Pressure as a control on the mean nearest-neighbour distance of TiCu (P4/nmm)

We ask at which pressure the mean nearest-neighbour distance of TiCu (P4/nmm) reaches 2.5879 Å, within 0.0020 Å, and answer with PBE calculations in VASP. Runs are available at 0, 1.5, 3 and 6 GPa and at no other setting.

At 0 GPa, the first calculation yields 2.6060 Å.

The value so far is too high. Since pressure usually brings the atoms closer together, the search moves to 1.5 GPa, which gives 2.5962 Å.

A straight line through the last two runs reaches the target at about 2.8 GPa. The nearest available setting, 3 GPa, gives 2.5869 Å.

With this the search reaches 2.5879 Å within the tolerance and stops.